This search covers 9 crystals of space group C2/m. The goal is a density of 5.657 g/cm³ within 0.400 g/cm³, and we calculate candidates one at a time using LDA in VASP.

We already have the mean atomic mass for all candidates, as listed below.

| candidate | mean atomic mass (u) |
|---|---|
| YSc2N3 | 37 |
| Hf2W2N5 | 88 |
| Y2Si2O7 | 31 |
| YScN2 | 40 |
| Be3Cu | 23 |
| InNiPt2 | 141 |
| Al2Ni | 38 |
| Ge5Sn2Se7 | 82 |
| LiTaO3 | 47 |

Earlier results for crystals of space group C2/m show that those with a higher mean atomic mass mostly have a higher density, which helps choose where to look next.

The search begins with Al2Ni. Its density is 4.796 g/cm³. Below the target. YScN2 has a higher mean atomic mass, 40 u, and gives 5.377 g/cm³. So this is the one, and no further candidates need checking.